We look for the biaxial strain in the (0001) plane at which Mo2TeSeS2 (P3m1) has a volume per atom of 19.74 Å³. A result within 0.07 Å³ of this counts as a match. All runs use PBE+D3(BJ) in GPAW. Before we look for an answer, keep in mind that calculations can only be run at a fixed set of settings, namely -2.4, -1.2, 0, +1.2 and +2.4 %.

The search starts at 0 %, where the result is 19.33 Å³. Let us use what we know from physics. The current value is too low, and stretching a crystal usually gives it more volume. That points us toward +2.4 %, and the calculation gives 20.04 Å³. The last two runs define a straight line, and that line reaches the target near +1.4 %. The closest setting on offer is +1.2 %. It gives 19.71 Å³. This is within the tolerance, so we stop. In total the search needed three runs.